Which of 11 crystals that contain bromine has a band gap of 3.22 eV within 0.20 eV? Band gap is calculated one candidate at a time with r2SCAN+D4 in VASP. The formation energy of the candidates, from earlier calculations:

| candidate | formation energy (eV/atom) |
|---|---|
| NaInBr4 (P3m1) | -1.094 |
| Cs3BiBr6 (Fm-3m) | -1.699 |
| Cs2IBr (P4/mmm) | -2.049 |
| InSb2BrO4 (P4/mmm) | -1.565 |
| K2IBr (P4/mmm) | -1.926 |
| RbCaIBr2 (Pmma) | -2.224 |
| CsCaIBr2 (Pmma) | -2.284 |
| Cs3SbBr6 (Fm-3m) | -1.627 |
| BiSbBr2O2 (Imma) | -1.326 |
| InP2BrO4 (P4/mmm) | -1.096 |
| TeBr2 (rutile) | -0.318 |

Earlier results for crystals that contain bromine show that a higher formation energy mostly goes with a smaller band gap. This guides the choice of candidates. Cs2IBr first. Its band gap comes out as 4.49 eV. Above the target, so a higher formation energy is tried next. Cs3SbBr6, at -1.627 eV/atom, gives 3.16 eV. Match found after two runs: this crystal meets 3.22 eV within tolerance.